The question was which of 13 crystals that contain magnesium has a mean nearest-neighbour distance of 2.0888 Å, to within 0.0300 Å. I calculated the mean nearest-neighbour distance for one candidate at a time with MACE-MPA-0+D3(BJ) in MACE 0.3.16. The mean atomic mass of each candidate, which was already available, is shown in the table that follows.

```
candidate            mean atomic mass (u)
MgZn5O6 (R3)                         37.3
MgAl3GaCdO8 (R3m)                    29.7
Mg5ZnO6 (Cmmm)                       23.6
Mg2Zn3O5 (Imm2)                      32.5
Mg4GeSnO8 (P2/m)                     29.8
Mg2Zn3O5 (I-4m2)                     32.5
Mg3ZnSi2Sn2O12 (R3)                  31.2
CaMgPBr (R3m)                        43.8
MgSnO3 (Cmcm)                        38.2
MgZnO2 (R3m)                         30.4
Mg3Cd3Se5S (P3m1)                    69.8
MgSiO3 (Ibam)                        20.1
Mg2ZrTiO6 (Pmm2)                     28.4
```

Within crystals that contain magnesium, earlier results point to a larger mean nearest-neighbour distance for those with a higher mean atomic mass in most cases, so I used that as a guide.

1. The search began with Mg4GeSnO8, giving 1.9848 Å.
2. Being below the target, this pointed towards a higher mean atomic mass, so I took Mg2Zn3O5 (Imm2) next, with a mean atomic mass of 32.5 u, and got 1.9792 Å.
3. The result for Mg2Zn3O5 (Imm2) moved away from the target, against the rule of thumb, so the mean atomic mass is clearly not all that counts. With the result too low, I turned to MgZn5O6, which has a higher mean atomic mass (37.3 u), and obtained 1.9810 Å.
4. The value falls short, which calls for a higher mean atomic mass. CaMgPBr, with 43.8 u, gave 2.7145 Å.
5. A linear estimate from the last two points suggests a mean atomic mass of roughly 38.3 u. The closest remaining candidate is MgSnO3 at 38.2 u, which gave 2.0734 Å.

This crystal fits the target, so no further candidates needed checking.